Locating a prescribed band gap among crystals of space group P-42_1m

The aim of this search is to find which of 11 crystals of space group P-42_1m has a band gap of 1.57 eV, within 0.10 eV. The band gap is calculated for one candidate at a time with PBE in the unnamed plane-wave code.

The mean atomic mass of each candidate is already known and is listed in the following table.

| candidate | mean atomic mass (u) |
|---|---|
| WO3 | 58 |
| Lu2Si3N4O3 | 45 |
| ZrSiO4 | 31 |
| TiRuO4 | 35 |
| Ti2Sn3O10 | 41 |
| La2Si3N4O3 | 39 |
| IrWO4 | 73 |
| SiGeO4 | 27 |
| AlGaTeO6 | 36 |
| VWO4 | 50 |
| Li3PSe2S2 | 34 |

For crystals of space group P-42_1m, a higher mean atomic mass has mostly been accompanied by a smaller band gap in earlier results. This relation is used to direct the search.

1. The first candidate is La2Si3N4O3, whose band gap comes out as 2.92 eV.
2. As the value is too high, the search moved to a higher mean atomic mass, taking WO3 (58 u). The outcome was 1.27 eV.
3. From a linear estimate through the last two points, a mean atomic mass of about 55 u is expected to meet the target. VWO4, with 50 u, lies closest, and it gave 0.00 eV.
4. For VWO4, the rule of thumb did not hold: the result moved away from the target. Evidently more than the mean atomic mass is involved, and the search proceeds. Since the value falls short of the target, the next candidate was chosen with a lower mean atomic mass. This is Ti2Sn3O10, at 41 u, and the result was 1.51 eV.

This crystal meets the requirement, and the search is accordingly closed.